Target: film height of GeBiSbTe4 (single layer) equal to 10.91 Å, tolerance 0.01 Å. Variable: biaxial strain in its plane. Method: PBEsol. Program: GPAW. Runs are available only at the following settings: 0, +1, +2 and +3 %.

Starting at +3 %, the result is 10.71 Å.

First run: boundary setting, value too low. Consequently only one direction is open. The next run, with +1 %, returns 10.91 Å. This value lies within the tolerance around the target of 10.91 Å, so the search stops here.